Among 15 crystals that contain zinc, one is to be found whose bulk modulus equals 104.15 GPa within a tolerance of 2.00 GPa. The candidates are calculated one after another, with PBE in GPAW. The mean nearest-neighbour distance of each candidate is known from earlier calculations and is listed in the table below.

\begin{tabular}{lrr}
\hline
candidate & structure & mean nearest-neighbour distance (Å) \\
\hline
ZnCdTe2 & I-42d & 2.7207 \\
Zn2SeS & P-4m2 & 2.3994 \\
ZnCdSe2 & I-42d & 2.5345 \\
MgZnSe2 & P3m1 & 2.5161 \\
Zn3CdS4 & P3m1 & 2.3766 \\
MgZnSeS & R3m & 2.4503 \\
Y2ZnSe4 & spinel & 2.6206 \\
Zn2HgTe2Se & I-4m2 & 2.6352 \\
Li4Zn3CdAs4 & P-43m & 2.5985 \\
Zn3Te2Se & P6\_3mc & 2.5753 \\
BaZnAsF & P4/nmm & 2.6368 \\
ZnAlAu & half-Heusler & 2.6341 \\
Zn2Cd2Te2SeS & Pmm2 & 2.5530 \\
Cs2CaZnBr6 & Fm-3m & 2.9403 \\
MgZn2CdO4 & Amm2 & 2.0120 \\
\hline
\end{tabular}

For crystals that contain zinc, earlier results indicate that the bulk modulus is mostly lower where the mean nearest-neighbour distance is larger. This trend is used in choosing the next candidate.

The first candidate chosen is Zn2HgTe2Se. Its bulk modulus is calculated as 43.95 GPa. As the result is too low, MgZn2CdO4 is taken next, its mean nearest-neighbour distance of 2.0120 Å being smaller. The calculation gives 104.99 GPa. Since the target of 104.15 GPa is met within the tolerance, this crystal is taken as the answer.